This section seeks the biaxial strain in the (110) plane that brings the volume per atom of Ba2HfTiO6 (P4/mmm) to 12.82 Å³, within 0.03 Å³. The calculations are done with PBEsol in VASP. Only the settings -3.6, -2.4, -1.2 and 0 % were available for the runs.

At -2.4 %, the first run yields 13.05 Å³. It is known that stretching a crystal usually gives it more volume. With the present value too high, the next run therefore uses -3.6 %, which yields 12.84 Å³. Reaching 12.84 Å³ at -3.6 %, the run meets the target of 12.82 Å³. The search took two runs.